## Picking a crystal by transverse speed of sound among crystals of the NiAs type

Among 11 crystals of the NiAs type, I looked for one with a transverse speed of sound of 1.4 km/s, give or take 0.1 km/s. Each candidate was calculated separately with PET-OMat-S in UPET. The table lists the mean atomic mass of each candidate, which was known beforehand:

| candidate | mean atomic mass (u) |
|---|---|
| SiC | 20 |
| WN | 99 |
| NiGe | 66 |
| CoAg | 83 |
| InBi | 162 |
| ZnCo | 62 |
| PtBi | 202 |
| CoPt | 127 |
| ZrTe | 109 |
| CoCu | 61 |
| AgPt | 151 |

What helps here is that, in earlier results for crystals of the NiAs type, a higher mean atomic mass has mostly come with a lower transverse speed of sound. So the mean atomic mass can guide which one to check.

SiC comes first, at 5.9 km/s.

That's above the target. Next is PtBi, whose mean atomic mass is higher at 202 u, and it gives 1.5 km/s.

This crystal fits 1.4 km/s, which means the search is over after two runs.